### Screening crystals of three elements for a prescribed effective hole mass

We search 13 crystals of three elements for an effective hole mass of 0.64 mₑ, allowing a tolerance of 0.04 mₑ. Each candidate is treated individually with SIESTA 5.4.2 at the PBEsol+D3 level. The crystal structures entering these calculations had been optimized with PBEsol. The minimum direct gap of each candidate, known from earlier calculations, is listed below.

| candidate | structure | minimum direct gap (eV) |
|---|---|---|
| LiPN2 | I-42d | 4.503 |
| AlB2N3 | I-4m2 | 3.466 |
| Ga5InP6 | R3 | 1.228 |
| In2CdSe4 | I-4 | 0.949 |
| AlIn2N3 | I-4m2 | 0.623 |
| Al5As3P2 | R3m | 2.109 |
| MgZn4S5 | I-4 | 2.564 |
| Cd7HgSe8 | Cm | 0.496 |
| Al5As4P | Cm | 1.856 |
| AlGa2N3 | I-4m2 | 2.495 |
| GaAlN2 | P3m1 | 2.943 |
| MgZn5O6 | P31m | 1.277 |
| Sr2SnO4 | I4/mmm | 3.020 |

For crystals of three elements, prior data suggest that the minimum direct gap and the effective hole mass rise together: a larger minimum direct gap mostly coincides with a larger effective hole mass. This relation is used to guide the search.

The initial candidate, AlGa2N3, returns an effective hole mass of 0.46 mₑ. The result being too low, the search proceeds to Sr2SnO4, whose minimum direct gap of 3.020 eV is larger. It returns 1.32 mₑ. The linear estimate based on the preceding two results gives a minimum direct gap of roughly 2.605 eV. We therefore calculate MgZn4S5 (2.564 eV), the closest remaining candidate, and obtain 0.41 mₑ. A linear estimate from the two most recent results suggests a minimum direct gap of approximately 2.679 eV. The nearest remaining candidate is GaAlN2, with 2.943 eV, which yields 0.68 mₑ. This crystal is therefore the one sought, and the search ends after four runs.